Searching crystals that contain carbon for a chosen elastic constant C44

Among 12 crystals that contain carbon, we look for an elastic constant C44 of 174.28 GPa with a tolerance of 6.00 GPa. The elastic constant C44 of each candidate is calculated with PBEsol in the unnamed code, one at a time. The following table gives the formation energy of the candidates, taken from earlier calculations.

```
candidate  structure  formation energy (eV/atom)
TaMoCO          P3m1                      -0.851
NaIn2TlC2      P-6m2                       0.854
Si2C           Fd-3m                       0.591
Si5SnC6         P3m1                      -0.006
HfAlCN           R3m                      -0.887
Ge3Pb2C         P3m1                       0.605
TiV3Al2C2       P3m1                      -0.627
HfTi2CN2        I4mm                      -1.601
Ta2C           P-31m                      -0.624
Nb2MoCN2      I4/mmm                      -0.745
CrMoCN         P-6m2                      -0.364
ZrHfCN        P4/mmm                      -1.478
```

Among crystals that contain carbon, a higher formation energy mostly goes with a lower elastic constant C44, as earlier results show. We use this to choose among the candidates.

1. Candidate 1 is TaMoCO, with a calculated elastic constant C44 of 78.18 GPa.
2. Too low. Following the rule of thumb, we pick ZrHfCN, with a lower formation energy of -1.478 eV/atom. The result is 172.50 GPa.

No further crystals need to be checked, because this result is within the tolerance. This crystal is the one that was looked for.